We want to find the biaxial strain in the (001) plane at which AlAg2BS4 (I-4) has a mean nearest-neighbour distance of 2.110 Å, give or take 0.001 Å. To do so, we run calculations with PBEsol in the unnamed code. Only the following settings can be computed: -1.5, -0.75, 0, +0.75 and +1.5 %.

Starting at 0 %, the calculation returns 2.118 Å. The value so far is too high. Since stretching a crystal usually moves its atoms apart, the next setting to try is −0.75 %, on the side this points to. It gives 2.114 Å. Following a straight line through the latest two runs leads to roughly −1.50 %. At −1.5 %, the closest setting, the value is 2.110 Å. This run, at −1.5 %, gives 2.110 Å and meets the target. In all, three runs were needed.